Among 11 crystals that contain niobium, one with a maximum zone-centre phonon frequency without LO shift of 404.73 cm⁻¹, within 20.00 cm⁻¹, is to be found. Candidates are calculated one by one with PET-OMat-S in UPET.

For each candidate, the mean atomic mass is known in advance. It is listed here.

\begin{tabular}{lrr}
\hline
candidate & structure & mean atomic mass (u) \\
\hline
NbGe3 & Pm-3n & 77.70 \\
Ta2NbP3 & P-3m1 & 91.29 \\
NbGa2Ru & I-4m2 & 83.36 \\
NbZn3 & Cu3Au type & 72.26 \\
Nb4V2C3 & P-3m1 & 56.62 \\
TaNbW2 & P4/mmm & 160.38 \\
NbVC2 & P-6 & 41.97 \\
Nb2Al3Pt & P6\_3/mmc & 76.97 \\
Sr2TiNbO6 & P4/mmm & 41.20 \\
Nb3Ru3CN5 & P4mm & 55.33 \\
Nb6C5N & P-31m & 52.62 \\
\hline
\end{tabular}

Earlier calculations on crystals that contain niobium show that the maximum zone-centre phonon frequency without LO shift mostly decreases as the mean atomic mass increases. This rule, which we apply only to crystals that contain niobium, guides the choice. We start with Sr2TiNbO6. The calculation gives 626.43 cm⁻¹. Since the value is too high, we look for a higher mean atomic mass. Nb2Al3Pt, at 76.97 u, gives 516.34 cm⁻¹. This is too high, so we turn to a crystal with a higher mean atomic mass: NbGa2Ru, with 83.36 u. It gives 233.97 cm⁻¹. The value falls short, which points to a crystal with a lower mean atomic mass. For NbGe3 (mean atomic mass 77.70 u) the calculation yields 255.89 cm⁻¹. After four runs, the search ends without finding the crystal. The rule we followed and the values already computed point to a mean atomic mass somewhere between 76.97 u and 77.70 u. None of the remaining candidates lies in that window. Of all the results, that of Nb2Al3Pt came closest, at 516.34 cm⁻¹.